# Searching over pressure for a target volume per atom in Sr2ZrTiO6 (Pmm2)

I looked for the pressure at which Sr2ZrTiO6 (Pmm2) has a volume per atom of 12.668 Å³, allowing 0.030 Å³ either way, and used PBEsol in VASP for every run. Runs can be done at 0, 2, 4, 6 and 8 GPa and at no other setting.

I began with a run at 8 GPa and got 12.519 Å³.

At this point the result was too low. It is known that pressure lowers the volume per atom, and that told me which side to search on. The next setting was 6 GPa, with a result of 12.659 Å³. Since this lies within the tolerance, no further runs were needed. The search took two runs in total.